The minimum direct gap of RbI (rock salt) should come to 6.207 eV, within 0.020 eV. The pressure that achieves this is sought with G0W0@PBE in ABINIT. Structures come from an earlier relaxation with r2SCAN. At 0, 1.5, 3 and 4.5 GPa a run is possible, and at no other setting.

Starting at 4.5 GPa yields 6.319 eV.

Already at an end of the range, the first run gave a value that is too high. That leaves settings on one side only. Next is 3 GPa, which gives 6.214 eV.

Close enough to 6.207 eV. The search stops after two runs.